## Search among crystals that contain selenium for a specified maximum atomic spin moment

Using VASP 6.6.1 with PBE+U, 14 crystals that contain selenium are screened one at a time for a maximum atomic spin moment of 1.87 μB, within 0.20 μB. For each candidate, the volume per atom is already known from earlier calculations:

```
candidate,volume per atom (Å³)
SrNiSe2O6 (C2/c),15.8
NiSeO3 (Pnma),11.4
CsGdCdSe3 (Cmcm),33.5
CsGdZnSe3 (Cmcm),31.9
CsGdGeSe4 (P2_12_12_1),33.0
YCrSeO6 (P-31c),11.8
CrAgSe2 (R3m),22.1
Gd4Se3N2 (Pnnm),23.4
Gd2PbSe4 (I-42d),25.7
Cr2CuSe2O10 (C2/m),15.6
MnAg2Se2O8 (C2/c),14.9
Zn2CoSe2O9 (P2_1/m),14.1
NaFeSe2O8 (C2/m),14.3
VSeO4 (P2_1/c),13.3
```

Guided by earlier results for crystals that contain selenium, where a larger volume per atom mostly came with a larger maximum atomic spin moment, the search picks candidates accordingly. Gd4Se3N2 was calculated first and gives 6.87 μB. Too high. Moving to a smaller volume per atom, the next candidate is NiSeO3 (11.4 Å³), which gives 1.79 μB. That matches the target of 1.87 μB, and the search ends after two runs.